# Picking a crystal by its electron affinity from films with (110) faces that contain iodine

Among 10 films with (110) faces that contain iodine, which one has an electron affinity of 3.8 eV, within 0.1 eV? I find out with HSE06@PBE calculations in GPAW 26.7.0, one crystal at a time. For the structures themselves I relied on a prior relaxation with PBEsol.

The table below lists the band gap of each candidate, taken from earlier calculations.

| candidate | crystal structure | film | band gap (eV) |
|---|---|---|---|
| LiI(110) | rock salt | 10.5 Å | 4.5 |
| Rb2Tl3I5(110) | – | 15 Å, Rb at the surface | 2.4 |
| CsI(110) | rock salt | 13.5 Å | 4.4 |
| Cs3I2Br(110) | P4/mmm | 6.3 Å | 4.6 |
| Na3Ag2I5(110) | – | 11 Å, Ag at the surface | 2.8 |
| Rb3I2Br(110) | P4/mmm | 12.1 Å | 4.3 |
| Cs2SnI4Br2(110) | Imm2 | 6.6 Å | 1.6 |
| TlI(110) | – | 15 Å, Tl at the surface | 2.0 |
| Na3Li2I5(110) | – | 11 Å, Li at the surface | 4.1 |
| K2Tl3I5(110) | – | 15 Å, K at the surface | 2.4 |

I choose the candidates using a trend from earlier results: among films with (110) faces that contain iodine, the electron affinity is mostly smaller where the band gap is larger.

1. Starting with Cs2SnI4Br2(110), I find 4.7 eV.
2. The result is above the target. I therefore choose Rb2Tl3I5(110), with a larger band gap of 2.4 eV, and get 2.7 eV.
3. By a straight line through the two latest results, the target should lie at a band gap near 2.0 eV. The remaining crystal closest to this is TlI(110) (2.0 eV). Its result is 3.7 eV.

With this result I have found the crystal I was looking for.